**Finding the biaxial strain in the (100) plane that gives Zn3CdS4 (Pm) a chosen density**

At which biaxial strain in the (100) plane does the density of Zn3CdS4 (Pm) reach 4.32 g/cm³, within 0.01 g/cm³? This section answers the question with Stillinger-Weber calculations in LAMMPS. The runs can only be made at the following settings: -2.4, -1.6, -0.8 and 0 %.

The search begins with a run at −2.4 %, which gives 4.43 g/cm³. To correct a value that is too high, we use the fact that stretching a crystal usually lowers its density. This leads to −0.8 %, and the run gives 4.35 g/cm³. A linear estimate from the last two runs puts the target near −0.20 %. The nearest setting we can use is 0 %. It gives 4.31 g/cm³. Since this is close enough to 4.32 g/cm³, the search is complete.